Which strain along [001] under uniaxial stress gives the transverse strain we want for B2PN (P-4m2)

Goal: find the strain along [001] under uniaxial stress that brings the transverse strain of B2PN (P-4m2) to 0.087 %, give or take 0.020 %. Method: r2SCAN, code: VASP 6.6.1. Only -1, -0.5, +0.5 and +1 % are available as settings for a run.

Starting point: +1 %, which gives −0.192 %. The value so far is too low. Since a crystal that is stretched in one direction usually shrinks across it, the next setting to try is −0.5 %, which gives 0.100 %. That is within the tolerance, so the search ends here.